We want the mean nearest-neighbour distance of Cd5HgTe3S3 (Pm) to come to 2.6166 Å, give or take 0.0020 Å, and we look for the share of Te replaced by Se that does this. Each run is a PBE calculation in Quantum ESPRESSO. Keep in mind that runs are possible only at 0, 33.3, 66.7 and 100 %.

The first run, at 33.3 %, gives 2.6313 Å. The value is above the target, but one run does not show the direction. So we try 100 %, which gives 2.6022 Å. A linear estimate from the last two runs puts the target near 67 %. We run at 66.7 %, the closest available setting, and get 2.6165 Å. With this, we are within the tolerance of the target, and no further runs are needed.